# Target density of states near the Fermi level for Ca (fcc): search over pressure

The pressure is sought at which Ca (fcc) has a density of states near the Fermi level of 1.295 states/eV per atom, to within 0.007 states/eV per atom. The density of states near the Fermi level is calculated with PBE using Quantum ESPRESSO. Runs can be performed at 0, 1, 2 and 4 GPa, and at no other setting.

Starting at 1 GPa, the calculation returns 1.276 states/eV per atom. Too low so far. The direction cannot be inferred from a single run, so the next run is at 2 GPa, with a result of 1.236 states/eV per atom. Moving in the opposite direction, the next run at 0 GPa gives 1.309 states/eV per atom, as the previous step led away from the target. The search ends without a match. The settings 0 GPa and 1 GPa are adjacent, and their results bracket the target of 1.295 states/eV per atom, yet both fall outside the tolerance. The closest result, 1.309 states/eV per atom, belongs to 0 GPa. A straight line between the two results meets the target at approximately 0.4 GPa.